The target is a volume per atom of 12.556 Å³ for TiCd2SnO6 (R3), within 0.020 Å³. The corresponding biaxial strain in the (0001) plane is located by a sequence of PBEsol calculations in Quantum ESPRESSO. Calculations can be carried out only at -1.6, -0.8, 0, +0.8 and +1.6 %.

A first calculation at 0 % gives 12.364 Å³.

The current value is too low. It is known that stretching a crystal usually gives it more volume. The search therefore moves to +1.6 %, which yields 12.544 Å³.

This value meets the target of 12.556 Å³ within the tolerance, and no further run is needed.